This entry documents a search for the pressure at which BeTe (zinc blende) attains a volume per atom of 21.96 Å³ (tolerance 0.10 Å³), using LAK in VASP 6.6.1. The search is restricted to the computed settings, namely 0, 2, 4 and 6 GPa.

The first run, at 0 GPa, gives 23.38 Å³. As pressure lowers the volume per atom, and the value obtained so far was too high, the search continued with 2 GPa. The result was 22.63 Å³. On a straight line through the last two results, the target lies at approximately 3.8 GPa. At 4 GPa, the closest available setting, the value is 21.98 Å³. This is within the tolerance, and the search ends here.